# Crystals that contain aluminium with a given transverse speed of sound

Which of 12 crystals that contain aluminium has a transverse speed of sound of 2.674 km/s, within 0.060 km/s? The transverse speed of sound is calculated for one candidate at a time with PET-OMat-S in UPET 0.3.1.

Earlier calculations give the following volumes per atom for the candidates.

| candidate | volume per atom (Å³) |
|---|---|
| Al3GaIn2SbAs5 (Cm) | 26.50 |
| Al2Se3 (Immm) | 21.85 |
| TiAl5Rh (P4/mmm) | 16.28 |
| Al2In3Sb3As2 (Imm2) | 31.09 |
| ScAlIn2N4 (Pm) | 14.26 |
| Al3SbAsP (P3m1) | 24.67 |
| TiAlCu (I4mm) | 14.55 |
| AlCo4Mo (F-43m) | 11.79 |
| Al4SbAs3 (Pm-3m) | 20.15 |
| AlGa3InAs5 (R3m) | 24.90 |
| CrAl8Mo (C2/m) | 15.03 |
| Sc2AlN3 (P-3m1) | 10.50 |

Candidates are selected according to a trend among crystals that contain aluminium: earlier results show that a larger volume per atom mostly goes with a lower transverse speed of sound.

Al2Se3 is taken first and gives 2.737 km/s. The value is too high. Al3SbAsP is calculated next, because its volume per atom of 24.67 Å³ is larger. The result is 3.164 km/s. Against the rule of thumb, Al3SbAsP lies further from the target, a sign that volume per atom is not all that counts. To lower the result, Al2In3Sb3As2, with a larger volume per atom of 31.09 Å³, is calculated next: 2.224 km/s. A straight line through the last two results puts the target at a volume per atom of about 28.02 Å³. Of those left, Al3GaIn2SbAs5 comes nearest (26.50 Å³) and gives 2.634 km/s. The search ends with Al3GaIn2SbAs5, whose value of 2.634 km/s meets the target.